# Searching crystals of three elements for a wanted density

This entry records a search among 15 crystals of three elements for a density of 5.2 g/cm³, within 0.4 g/cm³. I run PBEsol in VASP for one candidate at a time.

The mean atomic mass is already known for every candidate and is listed below.

```
candidate,structure,mean atomic mass (u)
NiAgPt2,R-3m,139.2
Ga7BP8,Pm,46.7
SrZn2O3,Immm,44.4
K3NaBr4,Pm-3m,57.5
GaAlN2,Cmmm,31.2
PdPtGe,P-62m,124.7
Si3Pb3N8,C2,58.4
CsPd2O3,R-3m,65.6
Al2HgSe2,R-3m,82.5
GaAuTe2,I-42d,130.5
LiAgO,Cmme,43.6
Nb4CoSi,P4/mcc,76.4
HfSnO4,Imma,60.2
Hf3Si3As8,C2,87.1
AgAuSn2,P-3m1,135.6
```

The choice is guided by earlier results for crystals of three elements, where a higher mean atomic mass has mostly come with a higher density. My first calculation is for CsPd2O3. The result is 5.9 g/cm³. The result is too high. Next is Si3Pb3N8, whose mean atomic mass is lower at 58.4 u, and it gives 7.5 g/cm³. The result for Si3Pb3N8 moved away from the target, against the rule of thumb, so the mean atomic mass is not all that counts. I continue the search. To bring the value down I go to a lower mean atomic mass: GaAlN2 at 31.2 u gives 4.5 g/cm³. The last two results define a straight line that reaches the target at a mean atomic mass of about 37.5 u. Of the candidates not yet calculated, LiAgO (43.6 u) is closest, and its result is 5.0 g/cm³. This crystal meets the target within the tolerance, and I stopped after four runs.